My aim is a crystal among 15 crystals that contain iron with a net spin moment per atom of 0.64 μB, give or take 0.07 μB. I run RPBE calculations in GPAW 26.7.0 for one candidate after another. The crystal structures used here had already been relaxed with PBE before I ran these calculations.

For each candidate, the density of states near the Fermi level from earlier calculations is listed below.

\begin{tabular}{lrr}
\hline
candidate & structure & DOS within 0.2 eV of the Fermi level (states/eV per atom) \\
\hline
FeGe & NiAs type & 0.48 \\
FeB & Pnma & 0.78 \\
Cr3FeSi4 & R3 & 0.70 \\
FeCo3 & P-6m2 & 1.04 \\
LaFe3Sn2 & P6/mmm & 0.92 \\
Fe4Co3Pt & P4/mmm & 0.85 \\
FeGe & C2/m & 0.64 \\
Fe5Co3Pt2 & R-3m & 1.14 \\
BiFeO3 & R3c & 0.58 \\
La2AlFeO6 & P4/mmm & 0.36 \\
Fe5Ni3Pt2 & R-3m & 1.33 \\
Fe2Co3Cu3 & P-4m2 & 0.68 \\
Fe4Co3Ni & P4/mmm & 1.01 \\
FeGe & P6/mmm & 0.75 \\
Ba2TaFeO6 & P4/mmm & 0.23 \\
\hline
\end{tabular}

Earlier results for crystals that contain iron indicate that the net spin moment per atom tends to be larger when the density of states near the Fermi level is higher, so I chose candidates with this in mind. First I calculated Cr3FeSi4, and the net spin moment per atom is 0.35 μB. The value is below the target. I therefore chose Fe4Co3Pt, with its higher density of states near the Fermi level of 0.85 states/eV per atom, and got 2.12 μB. Drawing a straight line through the two latest results suggests a density of states near the Fermi level of roughly 0.72 states/eV per atom. The closest remaining crystal is FeGe (P6/mmm), at 0.75 states/eV per atom, which yields 0.68 μB. This crystal is the one that matches the target of 0.64 μB, so the search is complete.